The question considered here is at which share of Al replaced by In the volume per atom of AlF3 (ReO3 type) reaches 15.646 Å³, to within 0.300 Å³. It is answered by calculations with PBEsol in VASP. The available settings are restricted to 0, 33.3, 66.7 and 100 %, and no intermediate values can be computed.

Starting at 33.3 %, one obtains 13.586 Å³. As the result is too low and its dependence on the setting is not yet known, a second run is carried out at 66.7 %. The value obtained is 15.589 Å³. It agrees with the target of 15.646 Å³ within the tolerance, which concludes the search.